Which of 9 crystals that contain rhodium has a Grüneisen parameter of 1.876, within 0.040? The Grüneisen parameter is calculated one candidate at a time with PET-OMAD-S in UPET.

For each candidate, the formation energy from earlier calculations is shown in the table.

| candidate | formation energy (eV/atom) |
|---|---|
| Rh3Ir (Cu3Au type) | -0.01 |
| TaRh (P4/mmm) | -0.48 |
| RhIr3 (Cu3Au type) | -0.01 |
| Sc2Al5Rh (I4/mmm) | -0.56 |
| Sc3Au2Rh (P-3m1) | -0.85 |
| CaRh2Ge2 (I4/mmm) | -0.84 |
| CaRh2P2 (I4/mmm) | -1.05 |
| Sc4AgRh3 (Im-3m) | -0.80 |
| TiRh3 (Cu3Au type) | -0.65 |

In earlier results for crystals that contain rhodium, formation energy and Grüneisen parameter mostly rise together. We pick candidates with this in mind.

We start with TiRh3, which gives 2.083. The result exceeds the target. We move to Sc3Au2Rh, with a lower formation energy of -0.85 eV/atom, and get 1.895. This crystal is the one that was looked for.